The pressure is varied for P (Cmce). The aim is a density of 2.92 g/cm³, with a tolerance of 0.01 g/cm³. GPAW computes each run with PBE+D3(BJ). The available settings are 0, 0.5, 1 and 2 GPa. No others can be used.

The first run is at 2 GPa. It gives 3.13 g/cm³. The value so far is too high. We know that pressure raises the density. The next setting is therefore 0.5 GPa. It gives 2.97 g/cm³. The linear estimate from the last two runs is about 0.03 GPa. We run the nearest setting, 0 GPa. The result is 2.92 g/cm³. The result is close enough to 2.92 g/cm³. No further run is needed.